### A screen of films with (11-20) faces for a chosen ionisation energy

We sought, among 9 films with (11-20) faces, one with an ionisation energy of 6.74 eV, within 0.07 eV. The ionisation energy was calculated for one candidate at a time, using HSE03 in VASP. All calculations were performed on structures relaxed beforehand with PBE. Earlier calculations provide the band gap for every candidate, as given below.

| candidate | crystal structure | film | band gap (eV) |
|---|---|---|---|
| TlBiSe2(11-20) | R-3m | 4.3 Å | 2.133 |
| BeSe(11-20) | wurtzite | 7.3 Å | 3.939 |
| AlBN2(11-20) | R3m | 4.3 Å | 1.925 |
| TiSiC2(11-20) | R3m | 4.8 Å | 0.598 |
| HgCdSe2(11-20) | – | 9 Å, Se at the surface | 1.647 |
| Al2In2SbP3(11-20) | – | 8 Å, Sb at the surface | 1.803 |
| AlGa2SbP2(11-20) | P3m1 | 6.1 Å | 0.713 |
| SnPbSeS(11-20) | R3m | 6.4 Å | 0.691 |
| Sc2CS(11-20) | P3m1 | 5.7 Å | 1.453 |

In earlier results for films with (11-20) faces, those with a larger band gap were mostly found to have a higher ionisation energy, and the candidates were selected accordingly.

For Sc2CS(11-20), the first candidate, the calculated ionisation energy is 3.66 eV.

Next, BeSe(11-20) was chosen for its larger band gap of 3.939 eV, since the previous value was too low. It yields 6.70 eV.

Since its value matches the target of 6.74 eV within the tolerance, this crystal is the one that was looked for.